A crystal with a target bulk modulus among crystals of four elements

To find which of 13 crystals of four elements comes within 5.00 GPa of a bulk modulus of 37.69 GPa, I ran BEEF-vdW in VASP for one candidate at a time.

Previous calculations provide the volume per atom for all candidates, as follows:

| candidate | volume per atom (Å³) |
|---|---|
| BaYSe2F (P4/mmm) | 27.970 |
| BaBiAsO6 (P312) | 16.217 |
| Ti4PdPt3Ge4 (P-43m) | 18.018 |
| MgZn3C4N8 (R-3m) | 11.193 |
| Al4Co2RhRu (I4/mmm) | 12.666 |
| InTlAg2S4 (I-4) | 26.609 |
| Ca2NbAlO6 (Fm-3m) | 11.646 |
| NbAlPb2O6 (Fm-3m) | 12.481 |
| Ti4Pd3PtGe4 (P-43m) | 17.919 |
| CaBiAsO6 (P312) | 13.830 |
| AgHgSCl (Pmma) | 28.029 |
| AlGaIn2Sb4 (P-4m2) | 33.901 |
| MgSnPbTe3 (P3m1) | 32.620 |

The choice of candidates rests on earlier results for crystals of four elements: those with a larger volume per atom mostly have a lower bulk modulus. The first candidate is NbAlPb2O6, with a bulk modulus of 166.72 GPa. The value is too high, so a larger volume per atom is needed. MgSnPbTe3, at 32.620 Å³, gives 38.56 GPa. So the answer is MgSnPbTe3: its value of 38.56 GPa is close enough to 37.69 GPa.